Calculations with B3LYP in PySCF 2.15.1 are used to find, among 9 crystals that contain antimony, one whose minimum direct gap equals 0.34 eV within 0.05 eV. One candidate is calculated at a time. Prior to these calculations, all structures had been relaxed using PBE.

The following table gives the known mean atomic mass for all candidates.

\begin{tabular}{lrr}
\hline
candidate & structure & mean atomic mass (u) \\
\hline
In3Sb2P & I-4m2 & 103.2 \\
AlInSbAs & P3m1 & 84.6 \\
AlGa2SbP2 & P3m1 & 58.4 \\
Li3Sb & Fm-3m & 35.6 \\
Al3GaSb4 & P-43m & 79.7 \\
GaInSbAs & P3m1 & 95.3 \\
Al4SbP3 & Amm2 & 40.3 \\
AlIn3Sb3As & R3m & 101.5 \\
AlInSbAs & R3m & 84.6 \\
\hline
\end{tabular}

The choice of candidate is guided by earlier results for crystals that contain antimony: where the mean atomic mass is higher, the minimum direct gap is mostly smaller. The first candidate is GaInSbAs, with a minimum direct gap of 0.53 eV. To bring the result down, a crystal with a higher mean atomic mass is chosen, namely AlIn3Sb3As at 101.5 u, and it yields 0.80 eV. AlIn3Sb3As moved the result away from the target, showing that the mean atomic mass is not all that matters. To bring the result down, a crystal with a higher mean atomic mass is chosen, namely In3Sb2P at 103.2 u, and it yields 0.35 eV. With this result the target of 0.34 eV is met within the tolerance, and this crystal is therefore the answer.